The question is at what biaxial strain in the (0001) plane the minimum direct gap of MgI2 (CdI2 type) equals 4.246 eV, give or take 0.020 eV. Each run is an HSE03 calculation in VASP. Before the calculations, each structure was relaxed with r2SCAN+D3(BJ). Only a fixed set of settings can be run here: -1.6, -0.8, 0, +0.8 and +1.6 %.

At 0 %, the result is 4.500 eV. The value is above the target. To see which way the setting acts, we try +0.8 % and get 4.375 eV. A linear estimate from the last two points puts the target near +1.63 %. We run the closest available setting, +1.6 %, and get 4.252 eV. Good enough. The search is finished.